This search looks for the pressure that gives In2SeS (P3m1) a minimum direct gap of 1.020 eV, allowing 0.010 eV. All runs are done in VASP with r2SCAN+rVV10. The crystal structures were relaxed beforehand with PBE+D3(BJ). Only the settings 0, 1.5, 3 and 4.5 GPa are accessible to the calculations.

The search starts at 4.5 GPa, which gives 1.126 eV.
Because the starting setting lies at the edge of the range and its result is too high, the remaining settings all lie on one side. Of these, 1.5 GPa is run next and yields 0.924 eV.
Fitting a straight line to the last two results puts the target near 2.9 GPa. The run is made at 3 GPa, the nearest available setting, and gives 1.018 eV.
This meets the target of 1.020 eV within the tolerance, and the search is complete after three runs.

For reference, the runs described above are listed below in order of execution.

\begin{tabular}{lr}
\hline
pressure (GPa) & minimum direct gap (eV) \\
\hline
4.5 & 1.126 \\
1.5 & 0.924 \\
3 & 1.018 \\
\hline
\end{tabular}